This search looks for the biaxial strain in the (001) plane that brings the mean nearest-neighbour distance of Al10Ni3Rh2 (P4/mmm) to 2.5132 Å within 0.0030 Å, using Quantum ESPRESSO with PBEsol. The set of settings that can be run is fixed to 0, +1.5, +3 and +4.5 %.

Our first setting is +1.5 %, which gives 2.4918 Å.

So far the value is too low, and stretching a crystal usually moves its atoms apart. That points to +3 % as the next setting, and it gives 2.5119 Å. This is within the tolerance of the target, so the search stops here.